We want the biaxial strain in the (100) plane that brings the band gap of Ge5SnN8 (Pm) to 2.01 eV, allowing 0.01 eV either way. Calculations with r2SCAN in the unnamed plane-wave code settle this. Calculations are only available at the following settings: -1, -0.5, 0, +0.5 and +1 %.

We start at 0 %, which gives 2.06 eV.

We are above the target but do not yet know which way to go, so we also run at +1 %. That gives 1.96 eV.

The linear estimate from the last two runs is about +0.50 %. The nearest setting we can use is +0.5 %, and it gives 2.01 eV.

This is close enough to the target of 2.01 eV, and the search ends after three runs.